Searching crystals of three elements for a target minimum direct gap

The target is a minimum direct gap of 6.88 eV, with a tolerance of 0.20 eV. We compute candidates from 13 crystals of three elements one after the other, using HSE06@PBE in GPAW. Before these calculations, we relax the crystal structures with PBE. The following table gives the known mean atomic mass of each candidate:

```
candidate,structure,mean atomic mass (u)
InAlN2,Pmc2_1,42
CaMgF4,Cmc2_1,23
MgGeO3,R-3,29
Al2InAs3,Cmc2_1,66
LuAl3O6,R-3,35
SrMgS2,R-3m,44
Li8S3O,Pm-3m,14
ZrSnO4,P-4m2,46
Zn2BrN,Pnma,56
Zn2In2O5,P6_3/mmc,49
YNbO4,P2/c,41
HfPbO3,R3m,87
Ga3In2P5,Cm,59
```

Among crystals of three elements, a higher mean atomic mass has mostly gone together with a smaller minimum direct gap in earlier results, and the search makes use of this. We start with Al2InAs3. The calculation gives 1.69 eV. Too low. Next comes CaMgF4, with a lower mean atomic mass of 23 u. We obtain 8.90 eV. The last two results define a line that meets the target at a mean atomic mass of roughly 35 u. We choose LuAl3O6, with 35 u, and get 6.76 eV. This crystal matches the target of 6.88 eV, and the search stops after three runs.